The target was an electronic permittivity of 3.3, with a tolerance of 0.1, and the candidates were 8 crystals of space group R3m that contain oxygen. Each run used PBEsol in the unnamed plane-wave code and covered a single candidate. The table below lists the minimum direct gap of each candidate, taken from earlier calculations.

```
candidate  minimum direct gap (eV)
PbTiO3                        2.28
KClO3                         5.00
KLiNb2O6                      2.49
HfPbO3                        2.97
RbBrO3                        3.81
Rb2IBrO6                      3.15
K2BrClO6                      4.32
RbKNb2O6                      2.30
```

For crystals of space group R3m that contain oxygen, earlier results indicated that a larger minimum direct gap mostly went with a lower electronic permittivity. We used this to choose among the candidates. The first candidate was K2BrClO6, whose electronic permittivity came out as 2.7. The last value fell short of the target, so RbBrO3, with its smaller minimum direct gap of 3.81 eV, was calculated next, giving 3.0. The linear estimate from the last two runs was a minimum direct gap of about 3.30 eV. Among the crystals left, Rb2IBrO6, at 3.15 eV, was nearest, and its calculation gave 3.3. With 3.3, Rb2IBrO6 met the target of 3.3, after three runs.